This problem asks for the pressure that brings the product of resistivity and mean free path of TaC (rock salt) to 6.881 ×10⁻¹⁶ Ω m², within 0.009 ×10⁻¹⁶ Ω m². Each run is an r2SCAN calculation in the unnamed plane-wave code. Only the settings 0, 5, 10 and 15 GPa are available for the runs.

Starting at 0 GPa, the calculation gives 7.007 ×10⁻¹⁶ Ω m². The first run, at the extreme setting, gave a value that was too high, which leaves only one direction open. The run at 5 GPa comes next and yields 6.940 ×10⁻¹⁶ Ω m². Taking the last two runs and assuming a straight line, the target is expected near 9.4 GPa. The nearest possible setting is 10 GPa, and it gives 6.877 ×10⁻¹⁶ Ω m². The result agrees with the target of 6.881 ×10⁻¹⁶ Ω m² within the tolerance, so the search is complete after three runs.